## Screening of films with (110) faces for a target electron affinity

Target: an electron affinity of 1.988 eV, within 0.100 eV. Candidates: 15 films with (110) faces. Method: r2SCAN in GPAW, one candidate per run. Values of band gap for each candidate, from earlier calculations, are listed below.

```
candidate,crystal structure,film,band gap (eV)
Cs2SiF6(110),Fm-3m,9.4 Å,7.41
PbSe(110),rock salt,8.8 Å,1.38
TiRuTe(110),half-Heusler,4.3 Å,0.27
Si3Ge(110),Pmma,"4.1 Å, H-capped",2.89
ZrHfO4(110),I4_1/a,7.1 Å,4.09
ZrCoBi(110),half-Heusler,8.8 Å,0.33
GaCuTe2(110),I-42d,6.4 Å,0.56
CsNa2Bi(110),Heusler,11.5 Å,0.45
SiGe2Sn(110),I-42d,"6.3 Å, H-capped",1.62
Ge2N2O(110),Cmc2_1,4.9 Å,2.43
Al2InN3(110),Cmc2_1,14.7 Å,2.10
Cd3SeS2(110),Cmc2_1,6.3 Å,2.32
Rb2SiF6(110),Fm-3m,11.9 Å,7.68
Ba2YNbO6(110),Fm-3m,9.0 Å,2.69
Zn2CdS3(110),Cmc2_1,11.7 Å,2.59
```

Among films with (110) faces, a larger band gap has mostly been found together with a smaller electron affinity in earlier results. This trend is used to select candidates.

1. For SiGe2Sn(110), the first candidate, the calculated electron affinity is 3.191 eV.
2. Since the value is above the target, ZrHfO4(110) is chosen next for its larger band gap of 4.09 eV. It yields 2.040 eV.

The crystal therefore matches the target, and no further candidates are needed.